Objective: a volume per atom of 12.15 Å³ ± 0.30 Å³ among 12 crystals of space group R-3m. Method: PBE+U in VASP, one candidate per run.

Candidates and their known mean atomic masses:

\begin{tabular}{lr}
\hline
candidate & mean atomic mass (u) \\
\hline
NiCu7O8 & 39.47 \\
Na2Li3CrF8 & 19.34 \\
Nb4Co3O12F2 & 37.07 \\
V3Mn3O8 & 31.83 \\
EuMg2Pd9 & 96.53 \\
Eu2Y2Rh9Ge5 & 98.39 \\
Eu4ZrAl15 & 55.19 \\
Gd3Au6PtB2 & 155.86 \\
Gd4Rh9Si5 & 94.20 \\
Rb2VTe3O12 & 44.26 \\
Cs4CdNi3F12 & 52.41 \\
Na2Mn3InO8 & 32.40 \\
\hline
\end{tabular}

Among crystals of space group R-3m, a higher mean atomic mass has mostly gone with a larger volume per atom in earlier results, and the search uses this to choose the next candidate. The search begins with Rb2VTe3O12, for which the result is 14.81 Å³. Too high. Moving to a lower mean atomic mass, Na2Li3CrF8 (19.34 u) is calculated and yields 12.39 Å³. That matches the target of 12.15 Å³, so this crystal is the one sought. The search is complete after two runs.